We determine the pressure at which Sr2ZrHfO6 (P4/mmm) has a band gap of 6.119 eV. The tolerance is 0.004 eV. Calculations use PBE0@PBE as implemented in GPAW. We used structures relaxed previously with PBEsol. Calculations are available only at 0, 2, 4, 6 and 8 GPa.

The first run, at 0 GPa, gives 6.075 eV. Starting from the end of the range gives a value that falls short of the target. All remaining settings lie on one side. The next choice is 4 GPa, giving 6.119 eV. It matches 6.119 eV within the tolerance. The search ends after two runs.